We look for a crystal among 14 crystals that contain sulfur with a minimum direct gap of 0.80 eV, to within 0.04 eV. Each run covers one candidate, with PBE+D3(BJ) in GPAW with local orbitals.

Each candidate's mean atomic mass is known beforehand:

| candidate | structure | mean atomic mass (u) |
|---|---|---|
| SnSeS | C2/m | 76.6 |
| In2SeS | P3m1 | 85.2 |
| SnS2 | CdI2 type | 60.9 |
| Sb2TeSeS | R3m | 96.4 |
| Ga4Se3S | P3m1 | 68.5 |
| ZnPS3 | C2/m | 38.5 |
| GaIn3Se2S2 | P3m1 | 79.5 |
| SnSeS | P2_1/m | 76.6 |
| SiSeS | P3m1 | 46.4 |
| GeSnS4 | P2/m | 53.3 |
| In4TeSe2S | P3m1 | 97.1 |
| In2SeS | R3m | 85.2 |
| Ga2In2SeS3 | P3m1 | 68.0 |
| Sn5Se7S3 | Cm | 82.8 |

The choice is guided by earlier results for crystals that contain sulfur: there, a higher mean atomic mass mostly means a smaller minimum direct gap. SnS2 comes first and gives 1.59 eV. The result is above the target, so the next candidate has a higher mean atomic mass. In2SeS (P3m1), at 85.2 u, gives 0.49 eV. A linear estimate from the last two results places the target near a mean atomic mass of 78.4 u. The closest remaining candidate is GaIn3Se2S2, at 79.5 u, which gives 0.58 eV. A straight line through the last two results meets the target at a mean atomic mass of about 65.6 u, so we calculate Ga2In2SeS3, the nearest remaining at 68.0 u, and get 0.75 eV. The search has ended without a match. The results so far and the search rule put the wanted mean atomic mass between 60.9 u and 68.0 u, but no untried candidate falls in that range. The closest result came from Ga2In2SeS3, with 0.75 eV.